Aim of these runs: find the strain along [001] under uniaxial stress at which the minimum direct gap of SiO2 (Pna2_1) comes to 6.057 eV within 0.004 eV. Method: PW91, program: SIESTA. The structures were relaxed beforehand with PBE, not with the method used here. Runs are possible at -3, -1.5, 0, +1.5 and +3 % only, so I have to work with those points.

Starting point: -1.5 %, giving 6.050 eV. The value is below the target, but one point is not enough to know which way to go. At +1.5 % I get 5.975 eV.

Wrong direction. Next run at -3 %, on the other side: 6.059 eV. That is within the tolerance, so I stop here after three runs. Interpolating between runs places exactly 6.057 eV near -2.67 %.